**Searching crystals that contain indium for a target volume per atom**

Which of 10 crystals that contain indium has a volume per atom of 27.17 Å³, within 0.70 Å³? We calculate the volume per atom for one candidate at a time, using SevenNet-0 in SevenNet 0.13.0. The following table lists the mean atomic mass of the candidates, which is already known.

\begin{tabular}{lrr}
\hline
candidate & structure & mean atomic mass (u) \\
\hline
AlInSe3 & C2/m & 76 \\
Li3In2 & R-3m & 50 \\
ErNbInC & P6\_3mc & 97 \\
ScAlIn2N4 & R3m & 45 \\
GaInSbAs & Pmm2 & 95 \\
Sc3In2N5 & R-3m & 43 \\
GaIn4As5 & Imm2 & 90 \\
ScInS3 & P6\_3/mmc & 51 \\
In3TlP4 & P3m1 & 84 \\
InGe2SbTe5 & Cm & 113 \\
\hline
\end{tabular}

The choice was guided by earlier results for crystals that contain indium. In that group, those with a higher mean atomic mass mostly have a larger volume per atom.

The search begins with GaIn4As5. Its volume per atom is 28.42 Å³.

That value is too high. We move to a lower mean atomic mass and take In3TlP4, whose mean atomic mass is 84 u. The result is 27.10 Å³.

That matches the target of 27.17 Å³ within the tolerance. The search ends with this crystal.